Using WC in FLEUR, we search for the biaxial strain in the (001) plane at which the band gap of Mg3ZnO4 (Cmmm) equals 3.579 eV within 0.010 eV. Structures come from an earlier relaxation with PBEsol. Only the settings -3, -2, -1 and 0 % are available for runs.

At 0 %, the first run gives 3.352 eV. Since the first run, at an extreme setting, came out too low, settings on only one side are left. Next: −2 %, giving 3.508 eV. The last two runs, joined by a straight line, point to about −2.9 %. The nearest setting available is −3 %, which gives 3.573 eV. The target, 3.579 eV, is met within tolerance. Search complete.